**Tuning the biaxial strain in the (110) plane to reach a chosen in-plane stress for MnSe (I-4m2)**

The exercise asked at which biaxial strain in the (110) plane the in-plane stress of MnSe (I-4m2) reached -0.4 GPa, within 0.1 GPa. Calculations with LDA in VASP were used to answer it. Only -2, -1, +1 and +2 % were open to calculation, so the answer had to be chosen from among these values.

The search started with a run at +1 %, which gave 0.3 GPa. Given a value that was too high, and given that more stretching needs more tensile stress, the search moved to -2 %. The calculation returned -0.6 GPa.

The linear estimate from the last two runs was about -1.3 %. The closest setting available was -1 %, and it gave -0.3 GPa. The result was close enough to -0.4 GPa, within the tolerance, and the search stopped here.